Using GPAW with r2SCAN, we calculate the band gap of 8 crystals of space group Cm that contain selenium, one at a time, looking for a value of 1.391 eV within 0.080 eV. For every candidate, the mean atomic mass is already known and is given in the following table.

```
candidate        mean atomic mass (u)
ScAl2InSe6                       68.8
Cd2Cu4Si2Te3Se5                  82.1
Mg3Zn2Se2S3                      45.8
Zn3Cd5Se4S4                      75.1
Cd2PbTe2Se                      127.7
CdCu2SiTe3Se                     91.2
Bi3SbTe3Se3                     136.8
Mg3ZnSe4                         56.8
```

For crystals of space group Cm that contain selenium, previous calculations suggest that as the mean atomic mass rises, the band gap tends to fall. We choose the next candidate on that basis. The first candidate is CdCu2SiTe3Se, whose band gap comes out at 0.657 eV. The result is below the target, so we move to a crystal with a lower mean atomic mass. We choose ScAl2InSe6 (68.8 u), which gives 1.320 eV. The target of 1.391 eV is met within the tolerance, so this is the crystal we wanted.